Calculations with PBE, performed in VASP 6.6.1, are used to determine the biaxial strain in the (100) plane at which ZnHgTeSe (Pmm2) attains an in-plane stress of 0.798 GPa, to within 0.080 GPa. The set of settings at which calculations were possible is limited to -1, -0.5, +0.5 and +1 %.

The first calculation, at −0.5 %, gives −0.389 GPa. Given that the present result is too low, and given that more stretching needs more tensile stress, the appropriate next setting is +1 %. It gives 0.773 GPa. This lies within the tolerance around the target of 0.798 GPa, and the search ends after two runs.